## Finding the pressure that gives FeSi (P2_13) a target maximum zone-centre phonon frequency without LO shift

The question is at which pressure the maximum zone-centre phonon frequency without LO shift of FeSi (P2_13) reaches 512 cm⁻¹, within 2 cm⁻¹. This is answered by calculations with PBE in GPAW 26.7.0. Apart from 0, 4, 8, 12 and 16 GPa, no settings are accessible to the runs.

At 0 GPa, a value of 466 cm⁻¹ is obtained. The first run was made at an extreme of the available settings, and its result was too low. Only settings on one side therefore remain, so 4 GPa was tried next. This gave 478 cm⁻¹. The linear estimate based on the last two points is about 15.3 GPa. Since 16 GPa is the nearest setting that can be used, it was run next and yields 512 cm⁻¹. The target of 512 cm⁻¹ is thus met within tolerance, and the search stops here.

All runs described above are listed below in the order in which they were carried out.

```
pressure (GPa)	max. phonon at Γ, no LO shift (cm⁻¹)
0	466
4	478
16	512
```